**The volume per atom of AlGa2As2P (I-4m2) as a function of share of As replaced by N**

The question here: at what share of As replaced by N does the volume per atom of AlGa2As2P (I-4m2) reach 14.998 Å³, within 0.400 Å³? We answer it with PET-OMAD-S calculations in UPET 0.3.1. In this set of calculations, runs are possible at 0, 25, 50, 75 and 100 % and nowhere in between.

A first run at 25 % comes out at 19.389 Å³.

Too high so far. A second run at 50 %, to learn the direction, gives 17.066 Å³.

A linear estimate from the last two points puts the target near 72 %, so we run at 75 %, the closest setting, and get 15.262 Å³.

That is within the tolerance, so the search ends here after three runs.